## Target band gap for GaAs (zinc blende): search over shear strain between [001] and [110]

The shear strain between [001] and [110] is sought at which GaAs (zinc blende) has a band gap of 0.925 eV, to within 0.020 eV. The band gap is calculated with HSE06 using the unnamed code. Calculations are available only at the following settings: 0, +2.25, +4.5 and +6.75 %.

Starting at 0 %, the calculation returns 1.275 eV.

The first run used the extreme setting at one end of the available range, and its value was already too high. Only settings on one side of it could therefore bring the value down, and the next run used +4.5 %, which gave 1.063 eV.

Linear estimation from the last two runs places the target near +7.4 %. The closest available setting, +6.75 %, gives 0.932 eV.

This is within the tolerance, and the search was stopped after three runs.